At which biaxial strain in the (0001) plane does MgI2 (R-3m) have a maximum zone-centre phonon frequency without LO shift of 252.57 cm⁻¹, to within 2.00 cm⁻¹? We address this with PBE+D3(BJ) calculations in VASP. Calculations could be carried out at -1.5, 0, +1.5 and +3 % and at no other settings.

A first calculation at 0 % returns 266.86 cm⁻¹. The value is too high. A single run cannot show the trend, so we also run at +1.5 %. That gives 257.05 cm⁻¹. The last change helped but was not enough. The next setting is +3 %, which gives 247.41 cm⁻¹. The settings +1.5 % and +3 % are neighbours, and their results bracket the target of 252.57 cm⁻¹. Both results miss the tolerance. The closest result, 257.05 cm⁻¹, comes from +1.5 %. Interpolating linearly between the two gives an estimate of about +2.2 %.